# The band gap of SiGeSn2O8 (P2/m) as a function of biaxial strain in the (001) plane

We want to find the biaxial strain in the (001) plane at which the band gap of SiGeSn2O8 (P2/m) comes to 2.904 eV, to within 0.020 eV, and use r2SCAN+D3(BJ) calculations in the unnamed plane-wave code for this purpose. We cannot choose the setting freely, because runs are possible only at -3, -2, -1 and 0 %.

We start at -2 % and obtain 2.720 eV. We are below the target, and with only one run the way forward is not clear. At -1 % the value is 2.559 eV. A linear estimate based on the last two runs places the target at roughly -3.1 %. At -3 %, the closest setting we can use, the result is 2.906 eV. The result therefore meets the target of 2.904 eV within the tolerance, and we end the search.